### Screening crystals that contain scandium by formation energy

Which of 13 crystals that contain scandium had a formation energy of −1.283 eV/atom, within 0.060 eV/atom? We calculated one candidate after another with LDA in GPAW 26.7.0. Each candidate's mean atomic mass, known beforehand, is listed here.

| candidate | structure | mean atomic mass (u) |
|---|---|---|
| KScTe2 | R-3m | 84.8 |
| ScRuGe | P-62m | 72.9 |
| YScN2 | P4/mmm | 40.5 |
| ScAlN2 | Fd-3m | 25.0 |
| Sc2SeS2 | I-4m2 | 46.6 |
| ScInN2 | P4/nmm | 46.9 |
| MgSc2S4 | spinel | 34.6 |
| CsSc3Au2Te6 | C2/m | 118.9 |
| ScZrCo4Si4 | Cmmm | 48.4 |
| Sc2GeTeS3 | Imm2 | 55.2 |
| Sc3Al4Ni | Im-3m | 37.7 |
| YScO3 | R-3c | 36.4 |
| ScTaGe2O6 | Fm-3m | 46.7 |

The choice was guided by earlier results for crystals that contain scandium: a higher mean atomic mass mostly went with a higher formation energy.

The formation energy of ScAlN2, the first candidate, was −1.877 eV/atom. The result was below the target, so YScN2 came next, at a higher mean atomic mass of 40.5 u. It gave −2.109 eV/atom. Against the rule, the result for YScN2 was further from the target. Factors other than the mean atomic mass played a part, and the search went on. Since the result was too low, we chose Sc2GeTeS3, with a higher mean atomic mass of 55.2 u. It gave −1.261 eV/atom. This was the crystal the search had been looking for, found after three runs.